This part asks at which thickness of a film with (10-10) faces the electron affinity of AlN (P6_3/mmc) comes to 2.76 eV, with a tolerance of 0.01 eV. To answer this, calculations were run with PBEsol in VASP 6.6.1. Calculations can only be carried out at the following settings: 8.6, 11.4, 14.3 and 17.2 Å.

The search starts at 8.6 Å, where the result is 2.95 eV. Since the first result was too high and it came from the setting at the very end of the range, the search had to move in the only direction left. This led to 11.4 Å, which gave 2.84 eV. This moved in the right direction, but not by enough. A run further on, at 14.3 Å, gives 2.78 eV. The direction was right, but the step was not large enough, so 17.2 Å is tried next and gives 2.76 eV. This result is close enough to the target of 2.76 eV, and the search stops after four runs.